# SrAlGaSe4 (P4/nbm): the thickness of a film with (101) faces required for a prescribed minimum direct gap

We sought the thickness of a film with (101) faces at which the minimum direct gap of SrAlGaSe4 (P4/nbm) reaches 1.983 eV, within 0.030 eV, using PBEsol+D3 calculations in SIESTA. Prior to these calculations, all structures were relaxed with HSE06. Runs can be carried out only at 4.8, 7.2, 9.6 and 12 Å, with no intermediate settings.

The search starts at 9.6 Å with a result of 2.032 eV. Being too high, this value called for a second run to establish the direction, and at 4.8 Å we find 2.604 eV. The last step went in the wrong direction, so the next run was made on the other side, at 12 Å, giving 1.969 eV. The value is within the tolerance, which ends the search.